Using PBEsol in VASP 6.6.1, we look for the biaxial strain in the (0001) plane at which the volume per atom of Al3In2P5 (R3m) equals 22.69 Å³ to within 0.06 Å³. Keep in mind that calculations are available only at -2, -1, 0, +1 and +2 %, so the answer has to be one of these settings.

The calculation at +2 % comes out at 23.00 Å³.

So far the result is too high. Recall that stretching a crystal usually gives it more volume. Following that, we try 0 % next and obtain 22.35 Å³.

Fitting a straight line to the last two results suggests +1.0 %. Rounding to the nearest available setting, we run +1 % and get 22.67 Å³.

That is close enough to the target of 22.69 Å³, and the search ends after three runs.